### Finding a crystal with a target electron affinity among films that contain selenium

The aim is to find, among 15 films that contain selenium, one with an electron affinity of 4.44 eV to within 0.06 eV. Each candidate is calculated in turn with TPSS in VASP. The crystal structures had been relaxed with PBEsol before these calculations.

Earlier calculations already provide the band gap for every candidate, listed here.

<table>
<tr><th>candidate</th><th>crystal structure</th><th>film</th><th>band gap (eV)</th></tr>
<tr><td>SnPbSeS(11-20)</td><td>R3m</td><td>8.4 Å</td><td>1.009</td></tr>
<tr><td>Ge4SnTe4Se(11-20)</td><td>R3m</td><td>6.3 Å</td><td>0.440</td></tr>
<tr><td>GeSe(11-20)</td><td>R3m</td><td>15.7 Å</td><td>0.597</td></tr>
<tr><td>Ag2Se(100)</td><td>P2_12_12_1</td><td>4.5 Å</td><td>1.391</td></tr>
<tr><td>Pb2SeS(110)</td><td>P4/mmm</td><td>6.0 Å</td><td>1.438</td></tr>
<tr><td>BeCdSeS(11-20)</td><td>R3m</td><td>7.7 Å</td><td>2.529</td></tr>
<tr><td>Hf3Se2O4(101)</td><td>–</td><td>9 Å, Se at the surface</td><td>1.404</td></tr>
<tr><td>BaSe(001)</td><td>rock salt</td><td>6.6 Å</td><td>2.143</td></tr>
<tr><td>MgZn3SeS3(010)</td><td>Cm</td><td>3.9 Å</td><td>3.389</td></tr>
<tr><td>GeSnTeSe(110)</td><td>P4mm</td><td>11.8 Å</td><td>0.647</td></tr>
<tr><td>MgZn3Se2S2(11-20)</td><td>P3m1</td><td>9.8 Å</td><td>2.532</td></tr>
<tr><td>Pb3SeS2(10-10)</td><td>P-3m1</td><td>11.0 Å</td><td>0.854</td></tr>
<tr><td>GeSe2(010)</td><td>Fdd2</td><td>9.8 Å</td><td>1.208</td></tr>
<tr><td>Cd3TeSe2(11-20)</td><td>P3m1</td><td>6.6 Å</td><td>1.643</td></tr>
<tr><td>CdSe(110)</td><td>zinc blende</td><td>12.9 Å</td><td>1.367</td></tr>
</table>

For films that contain selenium, earlier results link a larger band gap to a smaller electron affinity in most cases. Candidates are picked with this in mind.

1. We begin with BeCdSeS(11-20), which gives 3.55 eV.
2. The value is short of the target, so we pick Hf3Se2O4(101), whose band gap is smaller at 1.404 eV. The calculation gives 4.48 eV.

This crystal falls within the tolerance and is therefore the match. The search took two runs.